For AlGaIn2As4 (R3m), the share of As replaced by Sb is varied until the lattice parameter b reaches 4.343 Å within 0.020 Å, with each run calculated by PET-OMAD-S in UPET. The choice is limited to 0, 37.5, 62.5, 75 and 100 %, because runs were possible only at these settings.

Starting at 0 % gives a value of 4.160 Å. With the first run at the limit of the range and its value too low, only the settings on the far side were left to try. 62.5 % came next and gave 4.346 Å. This is within the tolerance, so the search ended after two runs.